At which pressure does the mean nearest-neighbour distance of BaZrAl2O6 (P2_1/c) reach 1.8546 Å, within 0.0010 Å? This is answered with r2SCAN calculations in VASP. Calculations can be carried out only at the following settings: 0, 2.5, 5 and 10 GPa.

A first run at 2.5 GPa yields 1.8615 Å.

Because pressure usually brings the atoms closer together, a value that is too high indicates which side to search next. The choice is 5 GPa, giving 1.8551 Å.

This is within the tolerance of the target, and the search ends.